This search looks for the biaxial strain in the (0001) plane at which the band gap of Na2TaNbO6 (R3) hits 2.82 eV to within 0.02 eV, using PBE as implemented in VASP 6.6.1. The setup allows runs at -3, -1.5, 0, +1.5 and +3 % and at nothing in between.

Our first setting is 0 %. It gives 2.72 eV. We are below the target and do not yet know which way to move. So the next run is at -3 %, which gives 2.91 eV. Fitting a straight line to the last two runs gives an estimate of about -1.6 %. We take -1.5 %, as close as we can get, and obtain 2.81 eV. That meets the target of 2.82 eV within the tolerance, so no further runs are needed.